Let us find the biaxial strain in the (100) plane at which GaInSbP (Pmm2) reaches a mean nearest-neighbour distance of 2.549 Å, to within 0.001 Å. We try settings one at a time, calculating each with SevenNet 0.13.0 at the SevenNet-0 level. Keep in mind that results can be obtained for -2.4, -1.2, 0, +1.2 and +2.4 % only, so those are the settings we can check.

At 0 %, the first calculation gives 2.543 Å.

So far the result is too low. Here it helps that stretching a crystal usually moves its atoms apart. Following that, we move to +1.2 %, which gives 2.549 Å.

We are within the tolerance now, and the search stops.